The aim is to find the strain along the line at right angles to a shortest lattice vector under uniaxial stress that brings the film height of Bi4Te3S3 (single layer) to 7.179 Å, with a tolerance of 0.007 Å. Runs were done with PBEsol in GPAW 26.7.0. It should be kept in mind that calculations are possible at 0, +1, +2 and +3 % and at no other settings.

The initial run was done at +3 % and yields 7.160 Å. The first run was made at an extreme of the available settings, and its result was too low. Only settings on one side therefore remain, so +1 % was tried next. This gave 7.233 Å. Since the target falls between the values obtained at +1 % and +3 %, a run at +2 % was made, giving 7.195 Å. Between the adjacent settings +2 % and +3 %, the result passes through the target of 7.179 Å, but both values miss it by more than the tolerance. The best available setting is therefore +2 %, with 7.195 Å. A linear estimate puts the crossing at about +2.5 %.

The runs are summarized in the following table, in chronological order.

\begin{tabular}{lr}
\hline
strain (\%) & height (Å) \\
\hline
3 & 7.160 \\
1 & 7.233 \\
2 & 7.195 \\
\hline
\end{tabular}